Finding the pressure that gives BaHg (CsCl type) a chosen volume per atom

The aim is to find the pressure at which BaHg (CsCl type) has a volume per atom of 33.149 Å³, within 0.080 Å³. The runs were made with AM05 in VASP 6.6.1. The choice is limited to 0, 0.5, 1 and 1.5 GPa, since these are the only settings at which runs can be made.

The search starts at 0 GPa, with a result of 34.826 Å³. It is known that pressure lowers the volume per atom. As the value obtained so far is too high, the search moves to 1 GPa, and the result there is 33.644 Å³.

Following a straight line through the last two runs, the target lies near 1.42 GPa. The next run uses 1.5 GPa, the nearest setting, and gives 33.129 Å³. The target, 33.149 Å³, is reached within the tolerance, so the search ends.